Using PBEsol in Quantum ESPRESSO 7.5, I calculate the elastic constant C44 of 11 crystals of space group P3m1 one at a time until one gives 77.81 GPa within 2.00 GPa.

The volume per atom of each candidate is known from earlier calculations and is listed below.

```
candidate   volume per atom (Å³)
BaGaSnH                   23.253
MgCd2Te2Se                31.551
InBSbP                    21.403
AlBPN                     11.434
InBP2                     17.730
MgCd2AsP                  20.979
Cd3TeSeS                  28.996
GaBP2                     15.569
AlBP2                     15.769
MgZnO2                    11.825
BeHgS2                    19.144
```

In earlier results for crystals of space group P3m1, the elastic constant C44 mostly falls as the volume per atom rises, so a larger volume per atom points to a lower elastic constant C44. I picked candidates on that basis.

Starting with InBP2, I obtain an elastic constant C44 of 40.58 GPa.

To bring the value up, I pick MgZnO2, with a smaller volume per atom (11.825 Å³), and get 42.82 GPa.

Too low, so next comes AlBPN with a smaller volume per atom of 11.434 Å³, giving 78.55 GPa.

This crystal meets the target of 77.81 GPa, which ends the search.